I wanted to find, among 11 crystals that contain platinum, one with a volume per atom of 15.6 Å³ give or take 0.5 Å³. Each candidate was calculated in turn with r2SCAN in GPAW. For each candidate I already had the mean atomic mass, shown in this table.

```
candidate   structure  mean atomic mass (u)
NiPt2Rh          P3m1                137.94
Co2PtSi6       I4/mmm                 53.50
AgPt        CsCl type                151.48
Cs2PtC2         P-3m1                 96.98
ZrPtSn2Se8       C2/m                 96.29
Li2AlPt         F-43m                 58.99
TiAlPt       P6_3/mmc                 89.98
ZrTaZnPt         P4mm                133.16
Pt4SiGe3         I4mm                128.29
Pt3IrSi4           Pm                111.22
NiCu9Pt2       P4/mmm                 85.06
```

Among crystals that contain platinum, a higher mean atomic mass has mostly gone with a larger volume per atom in earlier results. I relied on that when picking candidates.

I began with ZrTaZnPt. Its volume per atom comes out at 17.4 Å³. This is too high, so a crystal with a lower mean atomic mass is next: Pt4SiGe3, with 128.29 u. It gives 15.7 Å³. So this is the crystal I was looking for.